This experiment determines, with PBEsol in GPAW, the pressure at which ZnCdH2F2 (Cmmm) has a density within 0.1 g/cm³ of 5.6 g/cm³. Only the settings 0, 5, 10 and 15 GPa are available for the calculations.

First setting: 10 GPa. Result: 5.9 g/cm³.

At this stage the result is too high, and pressure raises the density. Setting 5 GPa is therefore run next. It gives 5.6 g/cm³. With 5.6 g/cm³, the run at 5 GPa satisfies the target, so the search stops here after two runs.